## Exercise: the biaxial strain in the (001) plane that gives Mg2Zn5O7 (Cm) a chosen mean nearest-neighbour distance

The mean nearest-neighbour distance of Mg2Zn5O7 (Cm) is to reach 2.001 Å, within 0.002 Å, by a suitable choice of biaxial strain in the (001) plane. Calculations with SevenNet-0 in SevenNet 0.13.0 find it. The search is restricted to -2.4, -1.2, 0, +1.2 and +2.4 %, since no other settings can be run.

At −1.2 %, the first run gives 1.989 Å. With the value too low and given that stretching a crystal usually moves its atoms apart, the search moves to 0 %. Result: 1.997 Å. The last step pointed the right way but stopped short. At +1.2 %, further on, the result is 2.006 Å. The search ends without a match: 0 % and +1.2 % are neighbouring settings whose results bracket 2.001 Å, yet both miss the tolerance. Closest is 0 % (1.997 Å). Linear interpolation places 2.001 Å at about +0.5 %.